Among 8 crystals that contain sodium, a crystal with a minimum direct gap of 4.02 eV, within 0.10 eV, was sought by calculating the minimum direct gap of one candidate after another with optB86b-vdW in VASP 6.6.1. Values of the mean nearest-neighbour distance from earlier calculations are available for all candidates and are given in the table.

| candidate | structure | mean nearest-neighbour distance (Å) |
|---|---|---|
| NaNbO3 | R-3 | 1.99 |
| Na3ClO | Pm-3m | 2.43 |
| NaMgAs | P4/nmm | 2.78 |
| Na3As | P6_3/mmc | 2.94 |
| NaSeCN | R3m | 1.69 |
| NaHF2 | R-3m | 1.44 |
| NaCNO | R3m | 1.51 |
| NaCSN | R3m | 1.64 |

For crystals that contain sodium, earlier calculations indicate that the minimum direct gap is mostly smaller where the mean nearest-neighbour distance is larger. The search made use of this.

For NaMgAs, the first crystal calculated, the minimum direct gap is 1.07 eV.

The value being too low, the search turns to NaNbO3, which has a smaller mean nearest-neighbour distance (1.99 Å). Its calculated value is 4.08 eV.

This crystal is therefore the one that was sought, and the search ended there.